In this example we search 16 crystals of space group F-43m for one with a mean nearest-neighbour distance of 3.003 Å, within 0.050 Å. Each candidate's mean nearest-neighbour distance is calculated in turn with PBEsol in SIESTA 5.4.2.

For every candidate we already know the mean atomic mass, as shown in the following table.

```
candidate	mean atomic mass (u)
KZn2Ga	59.9
Li2InPd	58.8
Li2InNi	46.8
LiMgInNi	51.2
MgZrTlAg	106.9
ZrSiO4	30.6
BaSeO4	46.7
HfSiO4	45.1
Ni2AgSn	86.0
CsCaHfNbO6	54.0
TiAlFeCo	47.4
CaSO4	22.7
LiAlAgAu	84.7
MgGa4CdO8	38.8
TiSiO4	23.3
MgCu4Sn	66.2
```

Among crystals of space group F-43m, a higher mean atomic mass has mostly gone with a larger mean nearest-neighbour distance in earlier results, and this helps us decide what to try next. First, LiMgInNi: the calculation gives 2.717 Å. Since the value is too low, we look for a higher mean atomic mass. MgCu4Sn has 66.2 u, and its result is 2.599 Å. With MgCu4Sn, we have moved away from the target despite the rule of thumb. The mean atomic mass alone does not decide the result, and we carry on searching. We are below the target, so we go to LiAlAgAu, whose mean atomic mass is higher at 84.7 u. This gives 2.731 Å. That is too low, so we pick a crystal with a higher mean atomic mass: MgZrTlAg, whose mean atomic mass is 106.9 u. It gives 2.982 Å. This is within the tolerance, so this crystal is the one we were looking for.